Which biaxial strain in the (0001) plane gives GaInAsP (P3m1) an in-plane stress of -2.000 GPa, within 0.400 GPa? We address this with LDA calculations in CP2K. Calculations are available only at -2.4, -1.2, +1.2 and +2.4 %.

Our first run uses +2.4 % and returns 3.260 GPa. The current result is too high. It is known that more stretching needs more tensile stress. This points to +1.2 %, which yields 1.718 GPa. A linear estimate places the target near -1.7 %. The closest available setting is -1.2 %. The run gives -1.828 GPa. With this result inside the tolerance, the search stops.